Among 14 crystals of three elements, a crystal is sought whose density is 5.93 g/cm³ ± 0.30 g/cm³. Candidates are calculated one by one with PET-OMAD-S in UPET 0.3.1. For every candidate the mean atomic mass is available in advance:

```
candidate  structure  mean atomic mass (u)
SrPd2As2      P4/nmm                  90.1
HfV3Si4         Pmm2                  55.5
YZr3B8        P6/mmm                  37.4
Ga5Te3S2      I4/mmm                  79.6
NaCuTe        P4/nmm                  71.4
MgZnSe2        P-4m2                  61.9
TaNb5P6         Pmm2                  69.3
YOs2Si2       I4/mmm                 105.1
V6GePb         P-6m2                  73.2
Hf3Nb2N5        R-3m                  79.1
Rh2SiGe       Pmc2_1                  76.6
PH4F          P6_3mc                   9.0
GePbC           P3m1                  97.3
Ta5Sb2As2       C2/m                 144.2
```

Among crystals of three elements, a higher mean atomic mass has in earlier results mostly gone with a higher density. The choice of candidates follows this rule.

The first run, on SrPd2As2, yields 7.65 g/cm³.

The value is above the target, which calls for a lower mean atomic mass. V6GePb, at 73.2 u, gives 8.47 g/cm³.

For V6GePb the value departs from the target against the expected trend. Factors other than the mean atomic mass evidently contribute, and the search proceeds. Since the value lies above the target, HfV3Si4 is chosen for its lower mean atomic mass of 55.5 u. It yields 6.56 g/cm³.

The result exceeds the target. The next candidate has a lower mean atomic mass: YZr3B8 (37.4 u), giving 5.94 g/cm³.

With this result the crystal matches the target of 5.93 g/cm³ within the tolerance, and the search stops.